Screening crystals that contain nitrogen for a target density

Among 15 crystals that contain nitrogen, the search is for one with a density of 12.68 g/cm³ within 0.30 g/cm³, using CHGNet 0.3.0 calculations in the chgnet package, one candidate at a time. Known in advance, the mean atomic mass of the candidates is shown below.

| candidate | mean atomic mass (u) |
|---|---|
| Ga3AlN4 (Pmm2) | 36.52 |
| Sc2Hf2InN5 (R-3m) | 63.17 |
| Ti4C3N (R-3m) | 30.19 |
| W4Mo3N7 (P-6m2) | 80.09 |
| Hf3TiN4 (Pm-3m) | 79.92 |
| TcN (NiAs type) | 55.50 |
| TiMoCN (P3m1) | 42.46 |
| AlGaIn2N4 (P3m1) | 47.80 |
| LaTiNO2 (I2_12_12_1) | 46.56 |
| AlGaInN3 (Cmc2_1) | 42.26 |
| ReMoN2O2 (Pc) | 57.03 |
| W4MoN5 (Amm2) | 90.13 |
| Ba2BrN (R-3m) | 92.14 |
| Ti2AlN (P6_3/mmc) | 34.18 |
| ZrTiN2 (P4/mmm) | 41.78 |

The choice draws on earlier results for crystals that contain nitrogen: those with a higher mean atomic mass mostly show a higher density. The search opens with Ti2AlN, which gives 4.29 g/cm³. This is too low, so a crystal with a higher mean atomic mass is next: W4MoN5, with 90.13 u. It gives 14.42 g/cm³. According to a straight line through the last two points, a mean atomic mass of about 80.52 u should meet the target. The closest remaining choice, W4Mo3N7 at 80.09 u, gives 12.85 g/cm³. With this result, the crystal sought has been found.